The goal is the share of Zn replaced by Mg at which Zn2GeSnN4 (Pc) has a formation energy of -0.13 eV/atom, to within 0.02 eV/atom. Runs use PBE in Quantum ESPRESSO. Runs are only possible at the settings 0, 25, 50, 75 and 100 %.

The first run, at 0 %, gives -0.04 eV/atom. 50 % is tried next and gives -0.24 eV/atom. It was the only direction left, because the first run used an extreme setting and its value was too high. A linear estimate from the last two points puts the target near 23 %. We run at 25 %, the closest setting, and get -0.14 eV/atom. This matches the target of -0.13 eV/atom within tolerance. The search stops after three runs.